Step by step: matching a target band gap among crystals of space group Cm

Here we search among 11 crystals of space group Cm for a band gap of 2.4 eV. A result within 0.1 eV counts as a match. We calculate the candidates one after another with PBEsol in SIESTA.

The following table gives one value per candidate: its formation energy, as found in earlier calculations.

```
candidate     formation energy (eV/atom)
W3Si5Ge                           -0.354
Al4SbAs2P                         -0.373
Al3Ga2InN6                        -1.058
YSc3AlN5                          -2.010
Al4GaInN6                         -1.207
Sc2AlGaIn2N6                      -1.068
AlGa2N3                           -1.042
Zr2SnPb3O9                        -2.314
Si3Ge7C2                           0.390
CoNiCu                             0.081
Ga5Sb4As                          -0.152
```

Earlier results for crystals of space group Cm show that those with a higher formation energy mostly have a smaller band gap. We can use this to guide our choice among the candidates. First we take Si3Ge7C2, for which the band gap is 0.0 eV. Since the value is too low, a crystal with a lower formation energy is chosen next. This is Al4GaInN6, with -1.207 eV/atom, and it gives 2.4 eV. That is within the tolerance, which means we have found the crystal we wanted.